Finding the share of Cs replaced by Rb that sets the band gap of CsGaS2 (C2/c)

This search finds the share of Cs replaced by Rb for which the band gap of CsGaS2 (C2/c) equals 5.24 eV within 0.01 eV. Calculations: r2SCAN0, VASP 6.6.1. The structures were relaxed beforehand with r2SCAN. We can only run the calculations at 0, 25, 50, 75 and 100 %.

The first run, at 25 %, gives 5.28 eV. The result is above the target. A single run cannot tell the direction, so the next one is at 50 %. It gives 5.22 eV. The search ends without a match. The target of 5.24 eV falls between the results for 25 % and 50 %, but both miss the tolerance. 50 % comes closest, at 5.22 eV. Linear interpolation gives about 42 % for the target.